One of 15 crystals that contain aluminium is wanted whose formation energy is −0.95 eV/atom within 0.09 eV/atom. The formation energy comes from PBE runs in VASP, one crystal per run.

Earlier calculations give the following volumes per atom for the candidates.

```
candidate      structure  volume per atom (Å³)
AlCuC2O6             R-3                  9.49
AlBiO4            P6_3mc                 26.34
LaAlAu3Si           P2/m                 19.88
AlPt           CsCl type                 14.74
Al5SbP4             Imm2                 22.45
AlGa2Sb2As            Cm                 27.90
CaZrAl2O6         P4/mmm                  9.99
LuAlSe3             C2/m                 24.54
SrAl2SnO6          P-3m1                 12.45
Li4AlGa2InO8          C2                 11.95
AlGa2Sb3            P3m1                 30.09
AlInAsN             Pmm2                 18.85
AlGa3As2N2            Cm                 17.09
La2Al2Au6SiSn       C2/m                 20.92
Al2Ga3InP3N3        P31m                 16.31
```

Earlier results for crystals that contain aluminium show that those with a larger volume per atom mostly have a higher formation energy. This guides the choice of candidates.

Starting with Al5SbP4, the formation energy comes out at −0.50 eV/atom. The value exceeds the target, so the next candidate has a smaller volume per atom. AlInAsN, at 18.85 Å³, gives −0.24 eV/atom. AlInAsN breaks the rule of thumb: its result lies further from the target, so more than the volume per atom plays a part. Since that is too high, SrAl2SnO6, with a smaller volume per atom of 12.45 Å³, is next. Result: −2.35 eV/atom. Since that is too low, AlGa3As2N2, with a larger volume per atom of 17.09 Å³, is next. Result: −0.19 eV/atom. A straight line through the last two results puts the target at a volume per atom of about 15.46 Å³. Nearest among the rest is AlPt (14.74 Å³), which gives −0.93 eV/atom. This is the crystal that was looked for. Total: five runs.